The question was which biaxial strain in the (001) plane brings the volume per atom of Mn2Cd2Te3Se (Cm) to 31.13 Å³, give or take 0.03 Å³. I answered it with SevenNet-0+D3(BJ) runs in SevenNet. Keep in mind that the settings are limited to 0, +1.5, +3 and +4.5 %.

The first run, at 0 %, gave 30.93 Å³. The value is too low. From physics, stretching a crystal usually gives it more volume. So the next run uses +3 %. The result is 31.29 Å³. A straight line through the two latest results hits the target near +1.7 %. The nearest setting is +1.5 %, and there the result was 31.15 Å³. This lies within the tolerance of the target. The search took three runs.